The task is to find, among 10 films with (100) faces that contain germanium, a crystal whose work function is 4.70 eV, with a tolerance of 0.06 eV. Each candidate is calculated in turn using PBEsol in the unnamed plane-wave code. For each candidate, the mean nearest-neighbour distance is already known from previous calculations. These values are collected below.

| candidate | crystal structure | film | mean nearest-neighbour distance (Å) |
|---|---|---|---|
| Ni3Pd5Ir2Ge10(100) | – | 9 Å, Ir at the surface | 2.416 |
| CaNiGe(100) | P4/nmm | 8.3 Å | 2.487 |
| TiSiGe(100) | C2/c | 10.6 Å | 2.547 |
| CoCuGe2(100) | Pmn2_1 | 8.7 Å | 2.323 |
| NiPtGe(100) | Pmmn | 5.6 Å | 2.346 |
| ThGe2(100) | Cmmm | 8.0 Å | 2.749 |
| V2CoRuGe2(100) | Pmn2_1 | 3.8 Å | 2.319 |
| VW3Si6Ge2(100) | C2/m | 3.9 Å | 2.468 |
| BaMg2Ge2(100) | – | 9 Å, Mg at the surface | 2.791 |
| BaCuAgGe2(100) | – | 9 Å, Cu at the surface | 2.658 |

For films with (100) faces that contain germanium, previous results indicate that the work function is mostly smaller where the mean nearest-neighbour distance is larger. The search makes use of this when choosing the next crystal.

The first candidate is BaMg2Ge2(100), whose work function comes out as 3.20 eV.

Since the value falls short of the target, the next candidate should have a smaller mean nearest-neighbour distance. This is Ni3Pd5Ir2Ge10(100), at 2.416 Å, which yields 4.82 eV.

From the last two results, a straight line suggests a mean nearest-neighbour distance of about 2.444 Å. The remaining candidate closest to this is VW3Si6Ge2(100) (2.468 Å), giving 4.64 eV.

Since this agrees with 4.70 eV, the crystal sought has been found, after three runs.